At which strain along [001] under uniaxial stress does the minimum direct gap of CdTe (zinc blende) come to 1.073 eV, within 0.005 eV? This is determined by calculations with rSCAN in VASP 6.6.1. No settings other than 0, +1.2, +2.4 and +3.6 % can be run.

A first run at +2.4 % gives a value of 1.046 eV.

This is too low, and the direction is not yet known. A second run at +3.6 % gives 1.012 eV.

Fitting a straight line to the last two results puts the target near +1.4 %. A run at +1.2 %, the nearest available setting, yields 1.076 eV.

This agrees with the target within tolerance, which ends the search.